Runs with r2SCAN+D3(BJ)-ATM in the unnamed code are used to find a crystal with a band gap of 1.00 eV, within 0.05 eV. There are 15 crystals that contain silver to choose from, and they are calculated one at a time.

For each candidate, the mean nearest-neighbour distance is already known from previous calculations. The table collects these values.

| candidate | structure | mean nearest-neighbour distance (Å) |
|---|---|---|
| LiTa2AgO6 | R3 | 1.991 |
| ZnAg2SnS4 | I-4 | 2.392 |
| Ca3Ag3AsP2 | P-62m | 2.762 |
| TaCuAg2Te4 | P-42m | 2.624 |
| AgSbS | Pnma | 2.464 |
| Ag2O | Pn-3m | 2.052 |
| LiAg3O2 | R-3m | 1.911 |
| Cu3Ag | Cu3Au type | 2.627 |
| In2Ag2SeS3 | C2 | 2.503 |
| InCu2Ag | P-6m2 | 2.522 |
| Cu2Ag3 | P4/nmm | 2.660 |
| Ca3Ag3As2P | P-6 | 2.775 |
| Cu2AgSn | P-6m2 | 2.529 |
| Cd2AgCCl | P4/mmm | 2.425 |
| Zn3Ag3Ge2 | Pmm2 | 2.770 |

Within crystals that contain silver, the band gap is mostly smaller where the mean nearest-neighbour distance is larger. This rule from earlier results directs the search.

The search starts with In2Ag2SeS3. The result is 0.74 eV. The result is too low. So the search turns to a smaller mean nearest-neighbour distance. The choice is Cd2AgCCl, at 2.425 Å. Its result is 1.01 eV. This value is close enough to the target. No further crystal is checked.